# Identification of a crystal with a prescribed electron affinity among films with (11-20) faces

The task is to identify which of 13 films with (11-20) faces has an electron affinity of 3.884 eV within 0.060 eV. Candidates are calculated one after another with rSCAN, using GPAW 26.7.0. The structures used here were obtained from a previous relaxation with PBEsol.

The band gap of each candidate, known from earlier calculations, is listed in the following table.

```
candidate         crystal structure             film  band gap (eV)
GaInP2(11-20)                   R3m            8.0 Å          1.583
Zn3Te2S(11-20)                 P3m1            4.1 Å          3.006
AlGa2AsP2(11-20)               P3m1            3.9 Å          2.164
ZnHgTeSe(11-20)                P3m1            4.3 Å          2.303
Ge(11-20)                  P6_3/mmc  8.0 Å, H-capped          1.694
AlP(11-20)                 wurtzite           11.6 Å          2.136
BeGeAs2(11-20)                 P3m1            9.5 Å          0.607
In2SbAs(11-20)                 P3m1            8.9 Å          1.251
GeTe(11-20)                     R3m           10.4 Å          0.638
In2CS(11-20)                    R3m            7.6 Å          0.784
InN(11-20)                 wurtzite            5.3 Å          0.612
SiGe(11-20)                    R-3m  7.9 Å, H-capped          1.440
GaP(11-20)                 wurtzite            7.7 Å          2.024
```

For films with (11-20) faces, a larger band gap has been found in earlier results to go mostly with a smaller electron affinity, and the selection was guided accordingly.

The first candidate is GaInP2(11-20), for which an electron affinity of 4.041 eV is obtained. As the value exceeds the target, a candidate with a larger band gap is chosen, namely GaP(11-20) (2.024 eV), which yields 3.855 eV. This crystal is thus the one sought, and no further candidates were calculated. In total, two runs were made.